I had 11 crystals that contain aluminium and wanted one with a minimum direct gap of 3.959 eV, give or take 0.100 eV. Using PBEsol+SOC in GPAW 26.7.0, I calculated the minimum direct gap for one candidate after another. The geometries were relaxed beforehand, using PBE.

I started from the known mean atomic mass of each candidate:

| candidate | structure | mean atomic mass (u) |
|---|---|---|
| AlGa3As2P2 | Cm | 56.0 |
| AlSb | wurtzite | 74.4 |
| KAlF4 | I-4m2 | 23.7 |
| LaAlO3 | cubic perovskite | 42.8 |
| GaAlN2 | P3m1 | 31.2 |
| AlB2AsP2 | P3m1 | 30.9 |
| AlN | wurtzite | 20.5 |
| Al4As3P | Amm2 | 45.5 |
| AlB2SbP2 | P3m1 | 38.7 |
| AlP | wurtzite | 29.0 |
| Sc3AlN4 | Cmmm | 27.2 |

Among crystals that contain aluminium, earlier results suggest that a higher mean atomic mass mostly goes with a smaller minimum direct gap. That gave me a way to choose.

I began with AlGa3As2P2 and got 0.931 eV. That is too low, so next comes a crystal with a lower mean atomic mass: AlP, with 29.0 u. It gives 2.240 eV. Falling short of the target, I turned to a crystal with a lower mean atomic mass, AlN at 20.5 u. It gives 3.980 eV. With this, the search is over: this crystal is the one I was after.